The search covers 11 crystals that contain bromine, with a target band gap of 0.45 eV and a tolerance of 0.10 eV. The band gap of one candidate at a time is calculated with LDA in PySCF. Structural relaxation preceded these calculations and was carried out with r2SCAN+D3(BJ). Each candidate is listed below with its mean atomic mass, which is already known.

```
candidate  structure  mean atomic mass (u)
PbBr4          P-43m                   105
W4As4IBr3         Pm                   117
SiBr4          P-43m                    70
SnBr4          P-43m                    88
WAsBr             Pm                   113
W2As2IBr          Pm                   121
Ag2IBr        P6_3mc                   106
PBr3            P6_3                    68
W4As4I3Br         Pm                   125
HfBr4          P-43m                   100
GeBr4          P-43m                    78
```

In earlier results for crystals that contain bromine, the band gap is mostly smaller when the mean atomic mass is higher. This relation is used to select the next candidate.

The search starts with W4As4I3Br, which gives 0.00 eV.

With the result too low, the search turns to a lower mean atomic mass. W4As4IBr3, with 117 u, gives 0.00 eV.

Too low. Moving to a lower mean atomic mass, the next candidate is WAsBr (113 u), with a result of 0.00 eV.

Since the value falls short of the target, a crystal with a lower mean atomic mass is chosen next. This is PbBr4, at 105 u, which gives 0.41 eV.

The result agrees with the target of 0.45 eV within the tolerance. The search ends with this crystal.